We sought the pressure at which the lattice parameter c of Li6SeC (P-6m2) reached 7.1357 Å to within 0.0200 Å, using PBEsol calculations in VASP 6.6.1. The search was limited to the settings for which runs were possible, namely 0, 3, 6 and 9 GPa.

The first run, at 0 GPa, gave 7.3293 Å.

The result so far was too high. It is known that pressure usually shortens the lattice parameters, so 3 GPa was chosen next and gave 7.1391 Å. The value was within the tolerance, which ended the search.